We search for the biaxial strain in the (001) plane at which the density of Ti2MnFe (P4/mmm) equals 6.512 g/cm³ within 0.006 g/cm³, using CHGNet 0.3.0 in the chgnet package. Runs can only be done at 0, +0.75, +1.5 and +2.25 %. Nothing in between is available.

At 0 %, the first calculation yields 6.540 g/cm³.

So far the result is too high. It is known that stretching a crystal usually lowers its density. This points to +1.5 % as the next setting, and it gives 6.471 g/cm³.

A straight line through the two latest runs crosses the target at about +0.61 %. The run at +0.75 %, nearest to this, gives 6.508 g/cm³.

This lies within the tolerance, and the search ends.

Each run described in this section is given in the table, ordered by when it was made.

```
strain (%)  density (g/cm³)
0                     6.540
1.5                   6.471
0.75                  6.508
```